## Matching a required formation energy within crystals of three elements

Of 9 crystals of three elements, which reaches a formation energy of −2.856 eV/atom, within 0.100 eV/atom? Calculations with r2SCAN in VASP answer this, one candidate at a time.

For each candidate, the mean nearest-neighbour distance from earlier calculations is:

| candidate | structure | mean nearest-neighbour distance (Å) |
|---|---|---|
| SrAgO2 | P4/mmm | 2.25 |
| Zr3WN4 | P-6m2 | 2.22 |
| B2SbAs | P3m1 | 2.13 |
| In4As3P | Cm | 2.60 |
| TaNbO5 | Cmmm | 1.91 |
| NbVO4 | Cmmm | 1.99 |
| TaAsP | C2/m | 2.54 |
| FeNi2Pd | P4/mmm | 2.57 |
| AlCu2W | P4/mmm | 2.55 |

Among crystals of three elements, those with a larger mean nearest-neighbour distance have mostly had a higher formation energy in earlier results, and the search uses this. The first candidate is In4As3P, with a formation energy of −0.385 eV/atom. This is too high, so the next candidate has a smaller mean nearest-neighbour distance: NbVO4, with 1.99 Å. It gives −2.825 eV/atom. This meets the target within the tolerance, so the search ends here with this crystal.